The question is at which biaxial strain in the (10-10) plane the minimum direct gap of ZnCdTeSe (P3m1) reaches 0.395 eV, within 0.010 eV. We answer it with PBEsol+D3(BJ) calculations in Quantum ESPRESSO 7.5. Before these calculations, the structures had been relaxed with PBE. The settings we can actually compute are -1.5, 0, +1.5 and +3 %, and no others.

The first calculation is at +3 %, and it gives 0.251 eV. The first run used a setting at the end of the range. Its result was too low. Only settings on one side remain. The next run uses 0 %. It gives 0.531 eV.

A linear estimate through the last two runs points to about +1.5 %. We run the nearest setting, +1.5 %, and obtain 0.390 eV. The result matches 0.395 eV within the tolerance, which ends the search after three runs.